## Thickness of a film with (10-10) faces needed for a given mean nearest-neighbour distance in Ni2Cu7 (P-31m)

Which thickness of a film with (10-10) faces gives Ni2Cu7 (P-31m) a mean nearest-neighbour distance of 2.4912 Å, within 0.0010 Å? Runs with EAM in LAMMPS settle it. Calculations can be done at 3.7, 7.5, 11.2 and 15 Å and at no other setting.

Starting at 11.2 Å gives 2.5109 Å. That is too high, and one run does not show which way to go. A second run at 3.7 Å gives 2.4919 Å. Close enough to the target. Search finished after two runs.